**Search among crystals that contain aluminium for a given density**

The question is which of 10 crystals that contain aluminium reaches a density of 4.339 g/cm³, with a tolerance of 0.080 g/cm³. Candidates are calculated individually with HSE06 in VASP.

The candidates and their known mean atomic mass are as follows.

\begin{tabular}{lrr}
\hline
candidate & structure & mean atomic mass (u) \\
\hline
AlAu2BSe4 & I-4 & 93.45 \\
Mg2NbAlO6 & Fm-3m & 26.45 \\
Al4GaAsP4 & Cm & 37.65 \\
AlAgO2 & I-42d & 41.71 \\
Al3InN4 & P3m1 & 31.47 \\
AlB2N3 & P-4m2 & 15.10 \\
Al2Ga4As3P3 & P3m1 & 54.21 \\
Al2SbAs & P-3m1 & 62.66 \\
AlGaCu2Te4 & Pc & 91.77 \\
Sc2AlInN4 & P4mm & 35.97 \\
\hline
\end{tabular}

Earlier results for crystals that contain aluminium show that those with a higher mean atomic mass mostly have a higher density. This guides the choice of the next candidate.

1. The first calculation, for Al4GaAsP4, yields a density of 2.991 g/cm³.
2. To bring the value up, Al2SbAs is calculated next, with a higher mean atomic mass of 62.66 u. It yields 5.078 g/cm³.
3. Joining the two most recent results by a straight line indicates a mean atomic mass of about 53.80 u. Among those left, Al2Ga4As3P3 (54.21 u) lies nearest and gives 4.167 g/cm³.

Result of the search: no match. To meet the target of 4.339 g/cm³, the wanted crystal should have a mean atomic mass between 54.21 u and 62.66 u, judging from the computed values and the rule used to choose candidates. No untried candidate lies in this range. The best result was 4.167 g/cm³, for Al2Ga4As3P3.